## Finding the biaxial strain in the (0001) plane that gives CoPtO2 (R-3m) the wanted mean nearest-neighbour distance

The task is to find the biaxial strain in the (0001) plane at which the mean nearest-neighbour distance of CoPtO2 (R-3m) reaches 1.9362 Å, within 0.0010 Å. We answer this with PBEsol calculations in VASP. Calculations are limited to this set: 0, +1.5, +3 and +4.5 %.

Our starting point is 0 %, with a result of 1.9123 Å. We know that stretching a crystal usually moves its atoms apart. With the current value too low, that points towards +1.5 %, and the run there gives 1.9199 Å. From the last two runs, a linear estimate puts the target at roughly +4.7 %. We run at +4.5 %, as close as we can get, and obtain 1.9369 Å. This value is close enough to the target, and we stop after three runs.